# H4C4NO (C2/c): the pressure that gives a wanted minimum optical phonon frequency

Using the unnamed code and r2SCAN+D3(BJ), we sought the pressure at which the minimum optical phonon frequency of H4C4NO (C2/c) comes to 100 cm⁻¹, with a tolerance of 2 cm⁻¹. No setting other than 0, 1.5, 3 and 4.5 GPa can be run.

The run at 0 GPa comes first and gives 67 cm⁻¹. With the first run at an extreme setting and its value too low, the search can only continue to one side. 1.5 GPa gives 83 cm⁻¹. A linear estimate from the last two runs puts the target at about 3.1 GPa, so we run the closest setting, 3 GPa, and get 94 cm⁻¹. A straight line through the last two runs reaches the target near 3.8 GPa. The nearest available setting, 4.5 GPa, gives 101 cm⁻¹. That is within tolerance, so no further run is needed. The search took four runs.